Finding the biaxial strain in the (001) plane that gives SbTe4 (P4/mcc) a chosen density

At which biaxial strain in the (001) plane does the density of SbTe4 (P4/mcc) reach 6.33 g/cm³, to within 0.01 g/cm³? Calculations with PBE in VASP 6.6.1 answer the question. The available runs cover -2.25, -1.5, -0.75 and 0 % and nothing in between.

The search opens at -2.25 %, where the result is 6.39 g/cm³.

It is known that stretching a crystal usually lowers its density. With the current value too high, the search moves to -0.75 % and obtains 6.27 g/cm³.

The last two results, joined by a straight line, suggest about -1.50 %. At -1.5 %, the nearest setting on offer, the value is 6.33 g/cm³.

This is within tolerance, so -1.5 % is the answer, giving 6.33 g/cm³ after three runs.

All of the runs discussed above are gathered here in the order they were performed.

| strain (%) | density (g/cm³) |
|---|---|
| -2.25 | 6.39 |
| -0.75 | 6.27 |
| -1.5 | 6.33 |